Problem: at which biaxial strain in the (0001) plane does the minimum direct gap of GaInSe2 (P-6m2) reach 0.991 eV, within 0.040 eV? We answer this with calculations using HSE06@PBE in GPAW 26.7.0. The geometries used here come from an earlier relaxation with r2SCAN+D3(BJ). Runs are possible only at the settings -1.6, -0.8, 0, +0.8 and +1.6 %.

The first run is at 0 %. It gives 1.255 eV.
This is too high. One run alone does not tell us which way to go, so we try −1.6 %. It gives 1.595 eV.
A linear estimate from the last two runs gives about +1.24 %. The nearest setting we can use is +1.6 %. There the value is 0.914 eV.
The target lies between the results at 0 % and +1.6 %. So we try +0.8 %, which lies between them. It gives 1.090 eV.
Look at the neighbouring settings +0.8 % and +1.6 %. Their results bracket 0.991 eV. Both miss the tolerance. The best available choice is +1.6 %, at 0.914 eV. Interpolating linearly gives an estimate of about +1.25 %.